# Finding the biaxial strain in the (100) plane that gives ErNi2Si2 (I4/mmm) a target volume per atom

At which biaxial strain in the (100) plane does the volume per atom of ErNi2Si2 (I4/mmm) come to 14.70 Å³, within 0.04 Å³? This was determined from PBEsol calculations in VASP 6.6.1. It should be kept in mind that calculations are possible at -1.5, 0, +1.5 and +3 % and at no other settings.

The initial run was done at 0 % and yields 14.48 Å³. The value so far is too low. Since stretching a crystal usually gives it more volume, the next run uses +3 %, which gives 14.94 Å³. The linear estimate based on the last two points is about +1.4 %. Since +1.5 % is the nearest setting that can be used, it was run next and yields 14.72 Å³. That lies within the tolerance, and no further runs were needed.

All runs described above are listed below in the order in which they were carried out.

| strain (%) | volume per atom (Å³) |
|---|---|
| 0 | 14.48 |
| 3 | 14.94 |
| 1.5 | 14.72 |